**Maximum zone-centre phonon frequency without LO shift of AgW (CsCl type) as a function of pressure**

The question is which pressure brings the maximum zone-centre phonon frequency without LO shift of AgW (CsCl type) to 198 cm⁻¹, with a tolerance of 1 cm⁻¹. It is answered with EAM calculations in LAMMPS. Results can be obtained for 0, 2, 4 and 8 GPa, and for no setting in between or beyond.

A first run at 0 GPa yields 193 cm⁻¹.

Starting from an extreme setting gave a value that is too low. That leaves settings on one side only, and the next run, with 4 GPa, gives 198 cm⁻¹. This run is within the tolerance. No further settings are tried.